Matching a target density within crystals of space group Pnnm

Aim: find which of 13 crystals of space group Pnnm has a density of 4.3 g/cm³, within 0.2 g/cm³. The density is calculated with PBE in Quantum ESPRESSO 7.5, one candidate at a time. The candidates, with their known mean atomic mass:

```
candidate,mean atomic mass (u)
MnS2,39.69
FeS2,39.99
In2B,80.15
GaInCu2O4,46.95
FeSe2,71.26
CuPdSn2,101.85
PtGe2,113.45
CaCl2,36.99
NiCuSn2,89.91
ZrMoN2,53.80
RuMoN2,56.26
CuAuSn2,124.48
FeB4,19.82
```

Guide for the search: in earlier results for crystals of space group Pnnm, the density is mostly higher where the mean atomic mass is higher. CaCl2 is calculated first. The density is 2.1 g/cm³. Below the target. Next candidate: RuMoN2, with a higher mean atomic mass of 56.26 u. Result: 9.4 g/cm³. A linear estimate places the target near a mean atomic mass of 42.80 u. The next candidate is FeS2 (39.99 u), the closest of those remaining, with a result of 4.9 g/cm³. A straight line through the last two results puts the target at a mean atomic mass of about 37.82 u. Closest among those left is MnS2 (39.69 u), which gives 4.6 g/cm³. Search ended. Based on the results so far and the search rule, the wanted crystal should have a mean atomic mass between 36.99 u and 39.69 u. No untried candidate lies in this range. The closest result was that of MnS2, with 4.6 g/cm³.